We want to find the biaxial strain in the (0001) plane at which SiC (R3m) has a density of 3.27 g/cm³, to within 0.01 g/cm³. The calculations use PBEsol in VASP 6.6.1. Keep in mind that the runs are limited to -1, -0.5, 0, +0.5 and +1 %.

Our first calculation is at +0.5 %, and it gives 3.19 g/cm³. The current value is too low. From physics, stretching a crystal usually lowers its density, so the search moves on to -0.5 %. The result is 3.25 g/cm³. From a linear estimate, the target should lie near -0.83 %. The closest setting available is -1 %, giving 3.27 g/cm³. That meets the target, so we stop after three runs.

Putting it all together, the runs appear below in the sequence they were carried out.

\begin{tabular}{lr}
\hline
strain (\%) & density (g/cm³) \\
\hline
0.5 & 3.19 \\
-0.5 & 3.25 \\
-1 & 3.27 \\
\hline
\end{tabular}